# Tuning the shortest interatomic distance of GaP (zinc blende) by uniaxial strain along z

For GaP (zinc blende) we search for the uniaxial strain along z that gives a shortest interatomic distance of 2.376 Å within 0.001 Å. Each run is an r2SCAN calculation in the unnamed plane-wave code. Calculations can be done at 0, +0.5, +1, +2, +2.5 and +3 %, and at no other setting.

Starting point: 0 %, which gives 2.360 Å.

Our last value was too low, and since stretching a crystal usually moves its atoms apart, we know where to look next. The run at +2 % gives 2.376 Å. That is close enough to 2.376 Å to count, so the search ends after two runs.